**Finding a target surface energy among films with (110) faces that contain antimony**

Which of these 13 films with (110) faces that contain antimony has a surface energy of 1.462 J/m², within 0.050 J/m²? Each candidate is calculated in turn, with MACE-MPA-0 in MACE 0.3.16.

Below is the mean nearest-neighbour distance for each candidate, taken from earlier calculations.

| candidate | crystal structure | film | mean nearest-neighbour distance (Å) |
|---|---|---|---|
| LaSb(110) | rock salt | 4.6 Å | 3.0864 |
| MnCo2Sb(110) | Heusler | 8.4 Å | 2.5271 |
| MnCoSb4(110) | P2/m | 11.4 Å | 2.5310 |
| Ga3Sb2As(110) | Cmc2_1 | 12.4 Å | 2.5391 |
| ZnSnSb2(110) | I-42d | 4.4 Å | 2.7078 |
| Al3Sb2P(110) | Cmc2_1 | 12.5 Å | 2.4568 |
| AlSb(110) | zinc blende | 13.2 Å | 2.6690 |
| MnCoSb(110) | half-Heusler | 10.3 Å | 2.4935 |
| VFeSb(110) | half-Heusler | 6.1 Å | 2.4311 |
| ZrCoSb(110) | half-Heusler | 6.5 Å | 2.5704 |
| TaFeSb(110) | half-Heusler | 10.5 Å | 2.5021 |
| InAu3Sb2(110) | I4/mmm | 11.2 Å | 2.8063 |
| TiFeSb(110) | half-Heusler | 4.2 Å | 2.2624 |

Earlier data on films with (110) faces that contain antimony help here. Those with a larger mean nearest-neighbour distance tend to have a lower surface energy. So the mean nearest-neighbour distance points to the next candidate. Start with Al3Sb2P(110). Result: 0.564 J/m². The last result is too low. So a crystal with a smaller mean nearest-neighbour distance is next: TiFeSb(110), with 2.2624 Å. It gives 1.437 J/m². The tolerance is met, so this is the crystal we wanted.